For Co2Pt3Si10 (I4/mmm), the aim is a density of 7.62 g/cm³, within 0.01 g/cm³, by adjusting the pressure. Each run is calculated with PBEsol in VASP. Calculations are available only at 0, 1.5, 3, 4.5 and 6 GPa.

The search starts at 0 GPa, which gives 7.55 g/cm³.

The result is too low, and because pressure raises the density, the search moves to 1.5 GPa, where the value is 7.62 g/cm³. With this value inside the tolerance, no further runs are needed.